To find the share of I replaced by Cl at which Bi2I5Br (single layer) has a band gap of 2.631 eV (within 0.040 eV), I ran a series of PBE+D3(BJ) calculations with Quantum ESPRESSO. The crystal structures were relaxed beforehand with PBEsol. Runs are only possible at 0, 40, 60, 80 and 100 %, so the answer has to come from one of those settings.

At 60 %, the first result is 2.812 eV. The result lies above the target, and a second run at 100 % is needed to see which way the value moves. It comes out at 3.354 eV.

Following a linear estimate based on the last two runs, the target lies near 47 %. The nearest available choice, 40 %, gives 2.752 eV. The last step went the right way but not far enough, so the next run is further on at 0 %, giving 2.633 eV. That is within the tolerance of the target, so the search stops here.

For reference, here are all the runs described above, in the order I made them:

```
share replaced (%)  band gap (eV)
60                          2.812
100                         3.354
40                          2.752
0                           2.633
```